Which of 15 crystals that contain yttrium has a mean nearest-neighbour distance of 2.96 Å, to within 0.03 Å? The mean nearest-neighbour distance is obtained candidate by candidate from PET-OMAD-S calculations in UPET 0.3.1.

The candidates and their previously known mean atomic mass are as follows.

```
candidate           mean atomic mass (u)
Y2CdS4 (spinel)                    59.78
Y2AlIn3N6 (Cm)                     52.77
YAl3N4 (Pm-3m)                     28.23
LaYAl4 (F-43m)                     55.96
Y2Al3Ga3N8 (Pm)                    36.25
Li2YSbTeSe3 (Pm)                   73.63
LaYSc2O6 (Cm)                      41.37
YSc2AlGa2N6 (Pmm2)                 35.77
Y2Sc4AlGaN8 (Cmmm)                 35.40
YSc6InN8 (Cmmm)                    36.59
YGa3 (Cu3Au type)                  74.52
YSi2 (R-3m)                        48.36
YHfN2 (R-3m)                       73.85
Y2Zr2O7 (Fd-3m)                    42.93
YSc4N5 (Immm)                      33.88
```

Earlier calculations on crystals that contain yttrium indicate that mean atomic mass and mean nearest-neighbour distance mostly rise together: a higher mean atomic mass usually accompanies a larger mean nearest-neighbour distance. The candidates are chosen accordingly.

1. Calculated first, YSi2 has a mean nearest-neighbour distance of 2.58 Å.
2. This is too low, so a crystal with a higher mean atomic mass is taken next: Y2CdS4, whose mean atomic mass is 59.78 u. It gives 2.59 Å.
3. As the result falls short of the target, the next candidate has a higher mean atomic mass. This is YGa3, at 74.52 u, which gives 2.98 Å.

This crystal is therefore the one sought, and the search ends.